**The minimum direct gap across crystals that contain caesium and the search for a match**

We searched 10 crystals that contain caesium for a minimum direct gap of 2.7 eV (within 0.1 eV). The minimum direct gap of each candidate was computed in turn with LDA in ABINIT 10.8.3. Structural relaxation was carried out separately, with r2SCAN, ahead of these calculations. Below, the candidates are listed together with their known mean atomic mass.

<table>
<tr><th>candidate</th><th>mean atomic mass (u)</th></tr>
<tr><td>Cs2SnPbBr2Cl4 (I4/mmm)</td><td>89.33</td></tr>
<tr><td>Cs2Pb2Br3Cl3 (Pmm2)</td><td>102.63</td></tr>
<tr><td>Cs2Ba2Br3Cl3 (Pmm2)</td><td>88.65</td></tr>
<tr><td>CsPbI3 (cubic perovskite)</td><td>144.16</td></tr>
<tr><td>CsPbCl3 (cubic perovskite)</td><td>89.29</td></tr>
<tr><td>CsPbF3 (cubic perovskite)</td><td>79.42</td></tr>
<tr><td>Cs6CuAgO2 (P-6m2)</td><td>100.09</td></tr>
<tr><td>Cs4HgP2 (R-3m)</td><td>113.45</td></tr>
<tr><td>CsPbBr3 (cubic perovskite)</td><td>115.96</td></tr>
<tr><td>Cs2CdSeSO6 (R3m)</td><td>53.20</td></tr>
</table>

Among crystals that contain caesium, a higher mean atomic mass has mostly gone together with a smaller minimum direct gap in earlier results. This trend guides which candidate we try next. The first candidate is Cs6CuAgO2, with a minimum direct gap of 1.5 eV. Since the value is too low, the next candidate should have a lower mean atomic mass. We chose CsPbF3, with 79.42 u, and found 2.7 eV. The result falls within the tolerance, so this is the crystal the search was after.